**How we set the mean nearest-neighbour distance of CaZn2P2 (P-3m1) by changing the biaxial strain in the (0001) plane**

What we set out to find was the biaxial strain in the (0001) plane that brought the mean nearest-neighbour distance of CaZn2P2 (P-3m1) to 2.599 Å within 0.005 Å, using PET-OMat-S calculations in UPET. Only the settings -3, -1.5, 0, +1.5 and +3 % are admissible for the calculations.

To begin with we ran at 0 %, and the result was 2.543 Å.

At this point the value was too low. We knew that stretching a crystal usually moves its atoms apart, so we moved to +3 %, which gave 2.599 Å. That fell inside the tolerance, and we were done after two runs.